I ask which of 12 crystals that contain sulfur has a Debye temperature of 336.7 K, within 7.0 K, and calculate the Debye temperature for one candidate at a time with SevenNet-l3i5 in SevenNet.

Each candidate's mean atomic mass is given below. These values are known before the search starts.

| candidate | mean atomic mass (u) |
|---|---|
| Ba2SO5 (C2/m) | 48.3 |
| Ge5Te3SeS (Cm) | 85.7 |
| NaLiY2S4 (Cm) | 42.0 |
| Li4ZrS3O (Cmc2_1) | 25.7 |
| Mg2Cd2SeS3 (Cm) | 56.1 |
| HgS (wurtzite) | 116.3 |
| Sr2Cu2SeSF2 (P4mm) | 56.4 |
| Cd3HgTeS3 (Cm) | 95.2 |
| Na4Mg2SeS3 (P1) | 31.6 |
| La2SeSO (Pmn2_1) | 81.0 |
| Zn7Se5S2 (R3m) | 65.5 |
| Mg6TeSO12 (R-3) | 24.9 |

In earlier results for crystals that contain sulfur, crystals with a higher mean atomic mass mostly had a lower Debye temperature. I rely on this when picking the next candidate.

I start with Mg2Cd2SeS3 and obtain 242.0 K.

The result stays under the target, so the next candidate should have a lower mean atomic mass. For Na4Mg2SeS3, with 31.6 u, I get 270.6 K.

Since the result lies below the target, I choose a candidate with a lower mean atomic mass. It is Mg6TeSO12 (24.9 u), and the result is 618.0 K.

The linear estimate through the last two points is a mean atomic mass of 30.3 u. The nearest candidate still open is Li4ZrS3O, with 25.7 u. The result is 335.8 K.

So this is the crystal the search was meant to find.